Tuning the density of SiC (zinc blende) through the biaxial strain in the (001) plane

Using PET-MAD-S 1.6+D3(BJ) in UPET 0.3.1, we look for the biaxial strain in the (001) plane that brings the density of SiC (zinc blende) to 3.17 g/cm³, within 0.01 g/cm³. Now, runs can be done at -2, -1, 0, +1 and +2 %, but not at any other setting.

Beginning at 0 %, the result is 3.25 g/cm³. The value so far is too high, and since stretching a crystal usually lowers its density, the next setting to try is +2 %, which gives 3.17 g/cm³. So we have hit the target of 3.17 g/cm³ within the tolerance, and it took two runs in total.